**Finding the pressure that gives SrZrSnPbO6 (P4/mmm) the wanted density**

Using SevenNet-0 in SevenNet 0.13.0, we look for the pressure at which SrZrSnPbO6 (P4/mmm) reaches a density of 7.249 g/cm³, allowing 0.020 g/cm³ either way. Runs can only be done at the following settings: 0, 2.5, 5 and 7.5 GPa.

The first result, at 2.5 GPa, is 7.037 g/cm³.

We know that pressure raises the density. With the current value too low, that points toward 5 GPa, which comes out at 7.143 g/cm³.

A straight line through the last two runs reaches the target at about 7.5 GPa. The nearest available setting is 7.5 GPa, which gives 7.243 g/cm³.

With that, the result is inside the tolerance and no further runs are needed.